### Screening crystals of space group P2/c that contain oxygen by minimum direct gap

Among 13 crystals of space group P2/c that contain oxygen, we seek one whose minimum direct gap is 4.9 eV, to within 0.1 eV. Runs in VASP with r2SCAN give the minimum direct gap candidate by candidate. All structures were relaxed with PBEsol before these calculations. For every candidate, the mean atomic mass is known in advance:

```
candidate  mean atomic mass (u)
LaTaO4                     64.0
MgWO4                      45.4
HfTiO4                     48.4
HfSnO4                     60.2
ZrTiO4                     33.8
TaInO4                     60.0
MgNb2O6                    34.0
LuTaO4                     70.0
YTaO4                      55.6
TiSiO4                     23.3
NbInO4                     45.3
TaAlO4                     45.3
YNbO4                      41.0
```

For crystals of space group P2/c that contain oxygen, earlier results link a higher mean atomic mass to a larger minimum direct gap in most cases. The search uses this to pick candidates.

1. The candidate MgNb2O6 goes first and gives 0.9 eV.
2. Since the value is too low, we choose LuTaO4, whose mean atomic mass is higher at 70.0 u. Its result is 4.9 eV.

The result matches the target of 4.9 eV within the tolerance. This is the crystal the search looks for.